We want the biaxial strain in the (100) plane that brings the in-plane stress of Si2GeN4 (P2_1/m) to −10.8 GPa, allowing 1.0 GPa either way. Calculations with PET-OMat-S in UPET 0.3.1 settle this. The settings we can compute are limited to -2.4, -1.2, +1.2 and +2.4 %.

We start at +2.4 %, which gives 9.6 GPa. With the value too high at this point, the physics helps: more stretching needs more tensile stress. Following that, the next setting is −1.2 %, which gave −5.2 GPa. Drawing a straight line through the last two results puts the target at about −2.6 %. We run at −2.4 %, the closest setting available, and get −10.9 GPa. With that, the result is within the tolerance and the search is done.